Among 12 crystals of space group R3m, a longitudinal speed of sound of 7.9 km/s, within 0.2 km/s, is sought. Each candidate is calculated in turn with PET-OMat-S in UPET.

Each candidate is listed with its known mean atomic mass:

| candidate | mean atomic mass (u) |
|---|---|
| TiMoHN | 39.71 |
| Al4SbAsP2 | 45.82 |
| Ga4InSb4P | 91.17 |
| Si6SnC7 | 26.52 |
| MoSiC2 | 37.01 |
| Al2In3As3P2 | 68.51 |
| Sc2AlGa2N5 | 32.64 |
| Co7W3Mo3 | 96.30 |
| AlGa4P3N2 | 42.68 |
| Al5CoNi | 36.08 |
| InAuSb2 | 138.83 |
| InBP2 | 46.89 |

For crystals of space group R3m, earlier results link a higher mean atomic mass to a lower longitudinal speed of sound in most cases. The choice follows this rule. For TiMoHN, the first candidate, the longitudinal speed of sound is 7.6 km/s. The result lies below the target, so Al5CoNi is tried next, as its mean atomic mass is lower (36.08 u). It gives 6.0 km/s. Contrary to the rule of thumb, the result for Al5CoNi moved away from the target, which shows that mean atomic mass is not all that counts. To bring the result up, Si6SnC7 was taken next, as its mean atomic mass of 26.52 u is lower. It gave 9.9 km/s. The last two results, joined by a straight line, suggest a mean atomic mass of about 31.42 u. The nearest candidate still available is Sc2AlGa2N5 at 32.64 u. It gives 8.0 km/s. This meets the target within the tolerance, so the search ends here with this crystal.